Tuning the lattice parameter c of Ta2C (CdI2 type) by pressure

For Ta2C (CdI2 type), we look for the pressure that brings the lattice parameter c to 4.927 Å, allowing a tolerance of 0.003 Å. Each run is a calculation with PBE in Quantum ESPRESSO. We should keep in mind that runs can only be made at the following settings: 0, 3, 6 and 9 GPa.

At 0 GPa, the starting point, the result is 4.960 Å. The value so far is too high. Since pressure usually shortens the lattice parameters, the next setting should lie on the side this indicates, and so we take 3 GPa, which gives 4.942 Å. A straight line through the last two runs reaches the target at about 5.5 GPa. The nearest available setting is 6 GPa, and it gives 4.925 Å. This is within the tolerance, and the search is complete after three runs.